The question is at which share of Os replaced by Fe the mean nearest-neighbour distance of In3Os (P4_2/mnm) reaches 2.656 Å, within 0.003 Å. I answer it with PBEsol calculations in GPAW 26.7.0. My runs are limited to 0, 25, 50 and 100 %.

A first calculation at 50 % yields 2.608 Å.

This is below the target, but one run alone does not show the trend. The second run, at 100 %, gives 2.589 Å.

That step went the wrong way, so I switched to 0 % on the other side. It gives 2.658 Å.

The result is within tolerance of the target, so no further runs are needed. Total: three runs.

The complete run log, in order of execution, is as follows.

```
share replaced (%)  mean nearest-neighbour distance (Å)
50                                                2.608
100                                               2.589
0                                                 2.658
```